The target is an electron affinity of 2.39 eV, within 0.03 eV, among 10 films that contain mercury. Each candidate is calculated separately with HSE06 in VASP 6.6.1. These calculations use structures previously relaxed with PBE. For each candidate, the band gap is known from earlier calculations:

```
candidate         crystal structure    film  band gap (eV)
Cd2HgSeS2(11-20)               P3m1   6.4 Å            2.2
CdHgTeS(11-20)                 P3m1   8.9 Å            1.8
TiHgN2(11-20)                  P3m1   3.4 Å            2.7
CdHgSeS(11-20)                  R3m   8.6 Å            1.8
ZnCdHgSe3(11-20)               P3m1   4.3 Å            2.5
ZnHg2SeS2(11-20)               P3m1   4.2 Å            2.4
Cu2HgI4(101)                  I-42m   5.6 Å            2.4
HgTe(110)               zinc blende   4.7 Å            1.9
CdHgS2(11-20)                   R3m   4.2 Å            2.5
ZnHg2Te3(010)                  Imm2  13.7 Å            1.2
```

Among films that contain mercury, a larger band gap mostly goes with lower values of electron affinity, according to earlier results. The search uses this.

The search starts with ZnHg2Te3(010): 4.27 eV. This is above the target. A candidate with a larger band gap should help, and TiHgN2(11-20) has one, at 2.7 eV. Its result is 2.40 eV. Being close enough to 2.39 eV, this crystal ends the search.